**Identification of a crystal with a given defect formation energy among molybdenum vacancies in crystals that contain selenium**

This entry searches 8 molybdenum vacancies in crystals that contain selenium for a defect formation energy of 5.361 eV, allowing a deviation of 0.070 eV. Each candidate is calculated separately with PBE+D3(BJ) in VASP 6.6.1. For each of the candidates, the outward shift of the neighbours is already known from previous calculations and is shown below.

```
candidate    crystal structure                                                     defect  mean outward shift of neighbours (Å)
Mo2SeS3                   P3m1                 Mo vacancy (next to 6 S), cell of 23 atoms                                -0.001
Mo4TeSe4S3                  Pm  Mo vacancy (next to 3 S, 1 Se and 2 Te), cell of 23 atoms                                -0.064
W2Mo2Se3S5                P3m1                 Mo vacancy (site 1 of 2), cell of 35 atoms                                 0.071
NbMo3SeS7                 P3m1                 Mo vacancy (site 1 of 3), cell of 35 atoms                                -0.029
Mo4Te2Se3S3                 Pm                 Mo vacancy (site 1 of 4), cell of 23 atoms                                 0.043
Mo4Se3S5                  P3m1                 Mo vacancy (site 2 of 4), cell of 35 atoms                                -0.110
WMo3Se2S6                 P3m1                 Mo vacancy (site 1 of 3), cell of 35 atoms                                 0.053
MoSeS                    P-6m2                 Mo vacancy (next to 6 S), cell of 23 atoms                                 0.015
```

Among molybdenum vacancies in crystals that contain selenium, a larger outward shift of the neighbours has generally gone together with a higher defect formation energy in earlier results, and the search makes use of this.

The first calculation concerns the Mo vacancy in W2Mo2Se3S5, and the result is 6.784 eV. A smaller outward shift of the neighbours is called for, as the last value was too high. For the Mo vacancy in NbMo3SeS7, with an outward shift of the neighbours of -0.029 Å, the calculation gives 5.768 eV. The last two results, joined by a straight line, suggest an outward shift of the neighbours of about -0.069 Å. Among the candidates not yet calculated, the Mo vacancy in Mo4TeSe4S3 (-0.064 Å) is closest. It gives 4.572 eV. The search is concluded with a negative result. According to the results so far and the rule applied, the outward shift of the neighbours of the sought crystal ought to lie in the interval from -0.064 Å to -0.029 Å. Every untried candidate lies outside it. The closest value recorded is 5.768 eV, for the Mo vacancy in NbMo3SeS7.